Which of 10 crystals that contain oxygen has a mean nearest-neighbour distance of 1.770 Å, within 0.030 Å? The mean nearest-neighbour distance is calculated for one candidate at a time with MS1 in VASP 6.6.1. Each candidate is listed below together with its known mean atomic mass.

| candidate | mean atomic mass (u) |
|---|---|
| YBiO3 (P3m1) | 69 |
| Ba3In2O6 (I4/mmm) | 67 |
| Ca6SiSnO2 (Fm-3m) | 42 |
| ReO3 (ReO3 type) | 59 |
| BiSbSeO2 (Cmmm) | 88 |
| Si3GeO8 (Pmmm) | 24 |
| SrBi2O6 (P-31m) | 67 |
| HgO (rock salt) | 108 |
| Ge2N2O (Cmc2_1) | 38 |
| ZrO2 (P4_2/nmc) | 41 |

The selection is guided by a trend seen in earlier results for crystals that contain oxygen: those with a higher mean atomic mass tend to have a larger mean nearest-neighbour distance. The search starts with YBiO3, and the result is 2.317 Å. The result is too high, so a crystal with a lower mean atomic mass is taken next: Ge2N2O, with a mean atomic mass of 38 u. It gives 1.782 Å. This is the crystal that was sought, and the search ends here.